Searching among crystals of three elements for a chosen band gap

The aim is to find which of 11 crystals of three elements has a band gap of 1.353 eV, within 0.100 eV. The band gap is calculated with G0W0@PBEsol in VASP 6.6.1, one candidate at a time. Structural relaxation was carried out in advance with PBE, and the values were calculated for those structures. The table below gives the known mean atomic mass of every candidate.

```
candidate         structure  mean atomic mass (u)
GaAlSb2                 R3m                 85.06
Na3TaSe4              I-43m                 70.73
ZnCdTe2                P3m1                108.25
ScCuS2                 P3m1                 43.16
ZrCoAs         half-Heusler                 75.03
KTaO3      cubic perovskite                 53.61
Sc2GeSe4              I-4m2                 68.35
SrZrO3     cubic perovskite                 45.37
TiSiO4                F-43m                 23.32
KNaO           half-Heusler                 26.03
Mg4Te3S               P-4m2                 64.01
```

The search is guided by a trend seen in earlier results for crystals of three elements, where a higher mean atomic mass mostly comes with a smaller band gap. The first candidate is Na3TaSe4, and its band gap comes out as 2.842 eV. The result lies above the target, so the next choice is GaAlSb2, with a higher mean atomic mass of 85.06 u. This gives 0.485 eV. A straight line through the last two results puts the target at a mean atomic mass of about 79.78 u. Of the candidates left, ZrCoAs (75.03 u) comes nearest, and it gave 1.403 eV. That value is close enough to the target of 1.353 eV, so this crystal is the one sought.